**Density of NiSi2 (fluorite) as a function of pressure**

For NiSi2 (fluorite), the aim is a density of 5.03 g/cm³ within 0.02 g/cm³, reached by varying the pressure. The runs use PET-MAD-S 1.6 in UPET. Runs can be carried out at 0, 4, 8, 12 and 16 GPa, and at no other setting.

At 0 GPa, the initial run gives 4.93 g/cm³.

Physical reasoning fixes the next step. The present value is too low, and pressure raises the density, so the search continues with 8 GPa, giving 5.15 g/cm³.

The last two runs, joined by a straight line, point to roughly 3.6 GPa. At 4 GPa, the closest setting that can be used, the result is 5.04 g/cm³.

The target of 5.03 g/cm³ is thereby met within the tolerance, and the search ends after three runs.